### HC2 (P2_1/c): setting the volume per atom by pressure

This brief seeks the pressure that brings the volume per atom of HC2 (P2_1/c) to 8.549 Å³ within 0.090 Å³, using rVV10 in the unnamed code. The available settings are limited to 0, 2, 4 and 6 GPa.

Starting at 0 GPa gives 9.464 Å³. Current value: too high. As pressure lowers the volume per atom, the search turns to 4 GPa, which returns 8.105 Å³.

A linear estimate from the last two runs puts the target near 2.7 GPa. The closest setting available, 2 GPa, gives 8.580 Å³. That meets the target of 8.549 Å³ within the tolerance, and the search stops after three runs.